We ask at which share of N replaced by P the mean nearest-neighbour distance of BN (single layer) reaches 1.528 Å, within 0.020 Å, and answer this with PBEsol calculations in VASP. It should be kept in mind that the calculations were restricted to 0, 33.3, 66.7 and 100 %.

We begin at 0 %, where the calculation yields 1.446 Å. With the extreme setting already giving too low a value, the search can only proceed in one direction. The next run therefore uses 66.7 %, and the value it gives is 1.592 Å. A straight line through the last two runs reaches the target at about 37 %. The nearest available setting is 33.3 %, which gives 1.537 Å. With the result now inside the tolerance, the search ends. It required three runs in all.